In this example we had 13 crystals that contain oxygen and wanted to find one with a mean nearest-neighbour distance of 1.803 Å, within 0.020 Å. We calculated the mean nearest-neighbour distance with r2SCAN in the unnamed code, one candidate at a time. The mean atomic mass of each candidate was known beforehand and is listed below.

```
candidate  structure  mean atomic mass (u)
Y2Pt2O7        Fd-3m                    62
SrCaTi2O6       Amm2                    32
Ba2LaNbO6       C2/m                    60
Zr3PbO4F6      Fm-3m                    47
Sr6GeSnO2     P4/mmm                    75
Li4ZrCO6          C2                    19
TiO2          P3_121                    27
ZrPbBi2O6       Pmm2                    81
EuTiO3        I4/mcm                    50
Mg5Sn2O7        C2/m                    34
NaH3SO5           Cc                    14
CsLiNb2O6     P4/mmm                    42
Ba2SiO4       I4/mmm                    52
```

Our choice was guided by earlier results for crystals that contain oxygen. In those, a higher mean atomic mass had mostly come with a larger mean nearest-neighbour distance.

The first candidate was Zr3PbO4F6, and its mean nearest-neighbour distance came out as 2.188 Å. Too high. We moved to a crystal with a lower mean atomic mass and chose TiO2, at 27 u. Its result was 1.808 Å. This was the crystal we had been looking for, so the search stopped here.